Calculations with PET-OMat-S in UPET are used to locate the strain along [100] under uniaxial stress at which the volume per atom of MoP2 (Cmc2_1) reaches 14.740 Å³ to within 0.005 Å³. Runs are limited to -1.5, -1, -0.5 and 0 %, and no intermediate settings are available.

The initial calculation at −1 % yields 14.706 Å³. So far the value is too low. It is known that stretching a crystal usually gives it more volume. The search therefore moves to 0 %, which gives 14.777 Å³. A linear estimate from the last two results places the target near −0.52 %. We therefore run at −0.5 %, the closest available setting, and obtain 14.742 Å³. The deviation from the target is now within the tolerance. In all, three runs were made.

All runs mentioned in this section appear in the table that follows, arranged in the order of their execution.

```json
[
  {"strain (%)": -1, "volume per atom (Å³)": 14.706},
  {"strain (%)": 0, "volume per atom (Å³)": 14.777},
  {"strain (%)": -0.5, "volume per atom (Å³)": 14.742}
]
```